Calculations with LDA, run in ABINIT, are made one candidate at a time to find which of 16 crystals of two elements reaches a density of 4.796 g/cm³, within 0.500 g/cm³.

The candidates and their known values of the mean atomic mass are given below.

```
candidate  structure  mean atomic mass (u)
MoS2            R-3m                    53
ZrC        rock salt                    52
LaAg       CsCl type                   123
Ta2N       CdI2 type                   125
LaMg       CsCl type                    82
PtTe2      CdI2 type                   150
LuN        rock salt                    94
La2O3          P-3m1                    65
TiNi       CsCl type                    53
TiAl3         I4/mmm                    32
TiTe2      CdI2 type                   101
PdPt            R-3m                   151
MnBr2      CdI2 type                    72
EuZn       CsCl type                   109
SiGe        wurtzite                    50
Pt2Mo           Immm                   162
```

Earlier results indicate that, for crystals of two elements, the density is mostly higher where the mean atomic mass is higher. The choice of candidates follows this pattern. For TiTe2, the first candidate, the calculated density is 6.794 g/cm³. The result lies above the target. The next candidate therefore has a lower mean atomic mass: LaMg, at 82 u, which gives 4.715 g/cm³. This crystal is the one that was looked for, and the search ends here.